My aim was to find the pressure for which the Fermi velocity of Mg (hcp) comes to 10.28 ×10⁵ m/s with an accuracy of 0.01 ×10⁵ m/s. I did this with WC in FLEUR MaX-R8.1. The atomic positions and cell shapes come from a relaxation that I had done before with PBEsol. Only 0, 0.5, 1 and 2 GPa could be used as settings in my runs.

The first calculation was at 0 GPa, and the result was 10.36 ×10⁵ m/s. Since I had started at one end of the range and the result was too high, I could only move in one direction. I chose 1 GPa next, and it gave 10.31 ×10⁵ m/s. The straight line through the two most recent points meets the target at about 1.60 GPa, so I chose 2 GPa as the nearest possible setting. This gave 10.28 ×10⁵ m/s. Since this lies within the tolerance, I took it as the final result and stopped.

All of the runs from this section are summarised below in the order they were made.

```
pressure (GPa)	mean Fermi velocity (×10⁵ m/s)
0	10.36
1	10.31
2	10.28
```